**Screening crystals that contain magnesium for a target bulk modulus**

The task is to find, among 11 crystals that contain magnesium, a crystal whose bulk modulus is 75.8 GPa to within 4.0 GPa. Each candidate is calculated in turn with PBEsol, using the unnamed code.

From earlier calculations we know the volume per atom of each candidate, and these values are collected in the table that follows.

```
candidate     structure  volume per atom (Å³)
LiMgSb           P4/nmm                  21.1
MgZn7Si4          P-43m                  16.9
Mg2CdSeS2        Cmc2_1                  24.3
MgPbAsP      I2_12_12_1                  27.5
MgZn5Te6          P-31m                  23.4
Mg6TeSeS4          P3m1                  24.7
Mg4ZnO5            Immm                   9.4
MgZn5Se2S4         P3m1                  20.8
MgCd3Te2Se2        P3m1                  30.8
MgCdO2             R-3m                  11.1
MgZn3Cd2O6           R3                  13.1
```

Since earlier results for crystals that contain magnesium show that those with a larger volume per atom mostly have a lower bulk modulus, we let the volume per atom guide our choice. We begin the search with Mg4ZnO5, obtaining a bulk modulus of 162.9 GPa. Since we are above the target, the next candidate should have a larger volume per atom. We choose MgZn5Te6, whose volume per atom is 23.4 Å³, and get 60.4 GPa. A straight line through the last two results puts the target at a volume per atom of about 21.3 Å³. Of the candidates left, LiMgSb is closest, at 21.1 Å³. It gives 42.6 GPa. The rule of thumb fails for LiMgSb, whose result lies further from the target than before. The volume per atom alone does not settle the matter, and we carry on. Since we are below the target, the next candidate should have a smaller volume per atom. We choose MgZn7Si4, whose volume per atom is 16.9 Å³, and get 78.0 GPa. This crystal is therefore the one we were looking for, and the search ends here.